We are given 11 crystals of 5 elements and wish to find one whose volume per atom lies within 0.50 Å³ of 26.67 Å³. The volume per atom is computed for a single candidate at a time, with LDA in CP2K.

For every candidate the mean atomic mass is known beforehand, as listed here.

| candidate | structure | mean atomic mass (u) |
|---|---|---|
| Al3Ga2InSb4P2 | C2 | 73.7 |
| AlGa3TeSeS2 | P1 | 63.4 |
| YInMoGeS8 | I-4m2 | 52.4 |
| Bi2Sb2Te2SeS3 | Pm | 109.2 |
| Zn3Al3Sb2AsSe3 | Cm | 69.4 |
| AlGa2InPN3 | Pm | 44.3 |
| AlGaIn2As2P2 | Cmm2 | 67.3 |
| AlGaIn4Se3S3 | Cm | 74.1 |
| YAl2Ga2InN6 | C2 | 40.1 |
| Sc2SbAsTe2Se4 | Pm | 85.8 |
| MgZn3Si2Ge2N8 | P1 | 33.4 |

In earlier results for crystals of 5 elements, those with a higher mean atomic mass have mostly had a larger volume per atom, so we choose candidates with this in mind. Take Zn3Al3Sb2AsSe3 first. Its calculated volume per atom is 24.06 Å³. The target has not been reached, and so the next choice is AlGaIn4Se3S3, with a higher mean atomic mass (74.1 u). This gives 22.96 Å³. Against expectation, AlGaIn4Se3S3 moves us away from the target, so the mean atomic mass alone cannot guide the choice. We go on. Since the value is too low, we choose Sc2SbAsTe2Se4, with a higher mean atomic mass of 85.8 u, and obtain 24.65 Å³. Too low, so a higher mean atomic mass is wanted. We take Bi2Sb2Te2SeS3 (109.2 u), which yields 26.81 Å³. So this is the crystal we were seeking, and no further candidates need be examined.